### Finding a crystal with a given ionisation energy among sheets that contain bismuth

The task is to find, among 12 sheets that contain bismuth, a crystal with an ionisation energy of 8.39 eV. The tolerance is 0.10 eV. The calculations use HSE06@PBE in GPAW, one candidate at a time. The crystal structures had been relaxed beforehand with a different method, r2SCAN. The following table lists the band gap of the candidates. Each value is taken from earlier calculations.

| candidate | band gap (eV) |
|---|---|
| BiSbTe2S | 1.30 |
| BiClO | 3.74 |
| BiBrO | 3.35 |
| BiSb3Te3Se3 | 0.93 |
| GeBiSbSe4 | 1.04 |
| BiBr3 | 3.78 |
| GeBiSbS4 | 1.06 |
| Bi2Sb2Te3Se3 | 0.78 |
| BiSbSe3 | 1.12 |
| Bi2Sb2TeSe5 | 1.07 |
| BiCl3 | 4.29 |
| GeBiSbTe4 | 1.21 |

Among sheets that contain bismuth, a larger band gap mostly goes with a higher ionisation energy. Earlier results show this. We use it to choose the next candidate.

We start with BiSb3Te3Se3. The calculation gives 5.39 eV.

The result is too low. The search moves to a larger band gap. The next candidate is BiCl3, at 4.29 eV. It yields 8.37 eV.

This crystal meets the target within the tolerance. No further candidates are needed.